Calculations with PBE in GPAW serve to find the biaxial strain in its plane at which the film height of SiGe2P3 (single layer) equals 4.909 Å within 0.009 Å. Calculations are available only at 0, +1.5, +3 and +4.5 %.

A first calculation at +1.5 % gives 4.851 Å.
This is too low, and a single run does not show which way to go, so a second run is made at +4.5 %. It gives 4.735 Å.
Drawn through the last two runs, a straight line meets the target at about 0.0 %. The next run is at 0 %, the nearest setting, and gives 4.913 Å.
The search thus ends after three runs, the target of 4.909 Å being met within the tolerance.